### Search among films that contain gallium for a given ionisation energy

The question here is which of 14 films that contain gallium has an ionisation energy of 5.74 eV, within 0.05 eV. I calculated the ionisation energy for one candidate at a time with r2SCAN in VASP. Before these calculations, I relaxed the crystal structures with PBE.

I list below the band gap of the candidates, as known from earlier calculations.

```
candidate           crystal structure                     film  band gap (eV)
Al2Ga2InSb5(11-20)                R3m                    8.9 Å          0.984
GaN(110)                  zinc blende                   11.3 Å          1.769
GaInSbP(11-20)                   P3m1                    6.4 Å          0.515
Li2AlGaO4(010)                   C2/m                    7.2 Å          3.076
GaIn2Sb2As(010)                  Imm2                    6.7 Å          0.182
GaInN2(010)                        Cm                    5.1 Å          0.828
GaAlSb2(11-20)                   P3m1                    6.6 Å          0.662
Ga3As2N(100)                     Imm2                    5.7 Å          1.014
Ga2AsN(11-20)                    P3m1                    5.4 Å          0.741
ScAlGaN3(010)                    Imm2                    8.8 Å          2.365
Ga3Sb2As(100)                    Imm2                    8.6 Å          0.933
Al2GaAs3(100)                       –  10 Å, As at the surface          1.139
Al5GaSb6(010)                      Cm                   19.8 Å          0.933
Al4GaP5(100)                    I-4m2                    3.9 Å          2.533
```

Among films that contain gallium, a larger band gap has mostly gone with a higher ionisation energy in earlier results. This guided the choice of candidates. A first calculation for Ga3Sb2As(100) gave 4.90 eV. This is too low, so I turned to a crystal with a larger band gap: Al4GaP5(100), whose band gap is 2.533 eV. It gave 6.23 eV. From the last two results, a linear estimate pointed to a band gap of about 1.944 eV. Among the remaining candidates, GaN(110) was closest, with 1.769 eV, and its result was 5.98 eV. A straight line through the last two results put the target at a band gap of about 1.036 eV. Of the remaining candidates, Ga3As2N(100) came nearest (1.014 eV) and gave 5.40 eV. I estimated the required band gap at about 1.457 eV with a straight line through the last two points. Al2GaAs3(100), at 1.139 eV, was the closest match left and gave 5.49 eV. I found no crystal that meets the target of 5.74 eV. Judging by the values obtained and by the rule used to choose candidates, the sought crystal would have a band gap from 1.139 eV to 1.769 eV. None of the candidates not yet computed lies in this interval. Of those computed, GaN(110) came closest, with 5.98 eV.